You wanted to know at which strain along [0001] under uniaxial stress WMoSe4 (P-6m2) has a density of 8.670 g/cm³, to within 0.008 g/cm³. I ran LDA in GPAW 26.7.0 at several settings to find out. Keep in mind that the calculations can only be done at -2.25, -1.5, -0.75 and 0 %.

The first run, at -0.75 %, gave 8.558 g/cm³. With the current value too low, and given that stretching a crystal usually lowers its density, the sensible next step was -2.25 %. It produced 8.671 g/cm³. With that, the target of 8.670 g/cm³ is met within the tolerance, and the search is done.